We want to find, among 10 crystals of three elements, one with a formation energy of -0.5111 eV/atom, give or take 0.0500 eV/atom. I calculate the formation energy with PBEsol in VASP for one candidate after the other. For every candidate the mean atomic mass is already available, as shown in the following table.

| candidate | mean atomic mass (u) |
|---|---|
| MnZnS2 (R3m) | 46.11 |
| Rb3TaO8 (I-42m) | 47.11 |
| Al3Ni2Cu (Cmmm) | 43.65 |
| NiPtSi (P6_3/mmc) | 93.95 |
| Cd3Te2Se (P-6m2) | 111.90 |
| Ga3SbAs2 (C222_1) | 80.13 |
| ZnPd2Bi (Heusler) | 121.80 |
| ZrSn3Te8 (R-3m) | 122.35 |
| ScGaO3 (R3m) | 32.54 |
| KHgAs (P6_3/mmc) | 104.87 |

What helps here is that, for crystals of three elements, earlier results show a higher mean atomic mass mostly going with a higher formation energy. I picked candidates on that basis. Starting with Cd3Te2Se, the result was -0.2535 eV/atom. The result lies above the target. The next candidate was KHgAs, with a lower mean atomic mass of 104.87 u, and it gave -0.3611 eV/atom. The linear estimate from the last two results is a mean atomic mass of about 95.07 u. The remaining candidate nearest to that is NiPtSi, at 93.95 u, and it gave -0.5359 eV/atom. That matches the target of -0.5111 eV/atom within the tolerance, so this is the crystal I was looking for. It took three runs to find it.